The aim was to find, among 9 films that contain selenium, one whose ionisation energy is 6.448 eV to within 0.060 eV. I used HSE06@PBE in GPAW and calculated one candidate at a time. Before the calculations, the crystal structures had been relaxed with r2SCAN.

Values of the band gap from earlier calculations are available for all candidates. They are listed here.

| candidate | crystal structure | film | band gap (eV) |
|---|---|---|---|
| Tl3AsSe3(11-20) | R3m | 9.8 Å | 1.8 |
| BiSeI(010) | Pnma | 4.2 Å | 2.9 |
| Tl3AsSe2S(010) | Cm | 4.8 Å | 2.6 |
| LiGaSe2(110) | I-42d | 4.2 Å | 3.5 |
| Cd5Se2S3(010) | Cm | 6.3 Å | 2.5 |
| MgZnSeS(11-20) | R3m | 6.0 Å | 3.5 |
| Cd2TeSe(100) | Pmn2_1 | 4.5 Å | 2.7 |
| Na2Se(110) | antifluorite | 19.3 Å | 2.8 |
| Pb4TeSeS2(100) | C2/m | 14.0 Å | 1.7 |

For films that contain selenium, earlier results indicate that a larger band gap mostly goes with a higher ionisation energy, and I chose the candidates with this in mind.

For the first candidate, Tl3AsSe2S(010), the ionisation energy is 5.032 eV.

That is too low, so I turned next to a crystal with a larger band gap: LiGaSe2(110), whose band gap is 3.5 eV. It gives 6.668 eV.

Too high, so I looked for a smaller band gap and took Na2Se(110) (2.8 eV). The result is 5.263 eV.

The result lies below the target, so the next candidate was BiSeI(010), with a larger band gap of 2.9 eV. Its result is 6.639 eV.

I made four runs in total and did not find the crystal I was looking for. By the rule behind the search and the values obtained, its band gap should lie between 2.8 eV and 2.9 eV. None of the candidates left untried falls in that window. The nearest value came from BiSeI(010), with 6.639 eV.